Selecting a crystal from crystals that contain lanthanum by its elastic constant C12

Here 11 crystals that contain lanthanum are screened for an elastic constant C12 of 108.93 GPa, within 4.00 GPa. The elastic constant C12 of each candidate is computed separately with SevenNet-l3i5 in SevenNet.

Earlier calculations provide the formation energy of the candidates. The following table summarises them.

```json
[
  {"candidate": "La3TiAl2O9", "structure": "P4/mmm", "formation energy (eV/atom)": -3.2607},
  {"candidate": "LaS", "structure": "rock salt", "formation energy (eV/atom)": -2.1746},
  {"candidate": "La2O3", "structure": "P-3m1", "formation energy (eV/atom)": -3.4391},
  {"candidate": "LaAl2BiO6", "structure": "Fm-3m", "formation energy (eV/atom)": -2.6612},
  {"candidate": "La2YAlO6", "structure": "R-3", "formation energy (eV/atom)": -3.3192},
  {"candidate": "La2SnPbO6", "structure": "R-3", "formation energy (eV/atom)": -2.3787},
  {"candidate": "LaMnZn2", "structure": "P4/mmm", "formation energy (eV/atom)": -0.0512},
  {"candidate": "LaFeSe3", "structure": "cubic perovskite", "formation energy (eV/atom)": -0.8715},
  {"candidate": "La3TiO6", "structure": "P-62m", "formation energy (eV/atom)": -3.2137},
  {"candidate": "LaTe", "structure": "rock salt", "formation energy (eV/atom)": -1.5959},
  {"candidate": "La2ScO2", "structure": "I4/mmm", "formation energy (eV/atom)": -2.0868}
]
```

Among crystals that contain lanthanum, a higher formation energy mostly goes with a lower elastic constant C12, as earlier results show. The search uses this to choose the next candidate. The search starts with LaFeSe3, which gives 45.66 GPa. Being below the target, this calls for a candidate with a lower formation energy. LaS, at -2.1746 eV/atom, gives 33.28 GPa. With LaS, the search moved away from the target despite the rule of thumb. The formation energy is only part of the picture. Since the result is too low, La2YAlO6 is chosen next for its lower formation energy of -3.3192 eV/atom. It yields 109.09 GPa. With this result, the target of 108.93 GPa is met within the tolerance. The crystal sought has thus been found.